We have 10 crystals of space group I-4m2 and want the one whose minimum optical phonon frequency is 40 cm⁻¹, give or take 7 cm⁻¹. Using PET-OMat-S in UPET, we compute the minimum optical phonon frequency candidate by candidate. Here is the bulk modulus for each candidate, taken from earlier calculations.

```
candidate   bulk modulus (GPa)
GaB2PN2                 192.14
MnCoB2                  280.37
YCoIrSi2                158.13
TaGaCu4O8                71.36
Ga2InBi2P                39.17
Ga2InAsP2                64.39
AlIn2Sb3                 39.80
Al2GaSbAs2               56.99
Ga2TlAs3                 53.39
TiSiO4                  203.44
```

Earlier results for crystals of space group I-4m2 show that those with a higher bulk modulus mostly have a higher minimum optical phonon frequency. We use this to guide the choice.

First up is YCoIrSi2, with a minimum optical phonon frequency of 139 cm⁻¹. The value is too high. Going to a lower bulk modulus, the next candidate is Ga2TlAs3 at 53.39 GPa, giving 37 cm⁻¹. This crystal meets the target, and we stop after two runs.